### The minimum direct gap of CaBe2As2 (P-3m1) as a function of strain along [0001] under uniaxial stress, with a search for a target value

For CaBe2As2 (P-3m1), I want the strain along [0001] under uniaxial stress that puts the minimum direct gap at 2.63 eV, within 0.02 eV. The runs use GLLB-SC in GPAW 26.7.0. The geometries used here had been relaxed with r2SCAN in advance. The available settings are -2, -1, 0, +1 and +2 %, and I have no runs between them.

My first run is at 0 % and yields 2.38 eV. That is too low, and from one run I cannot tell which way to go, so I make a second run at +1 %. It gives 2.25 eV. A straight line through the last two runs reaches the target at about -1.9 %. The nearest available setting is -2 %, which gives 2.62 eV. This is within the tolerance, so I stopped after three runs.

The table below lists all runs described above, in the order I made them.

<table>
<tr><th>strain (%)</th><th>minimum direct gap (eV)</th></tr>
<tr><td>0</td><td>2.38</td></tr>
<tr><td>1</td><td>2.25</td></tr>
<tr><td>-2</td><td>2.62</td></tr>
</table>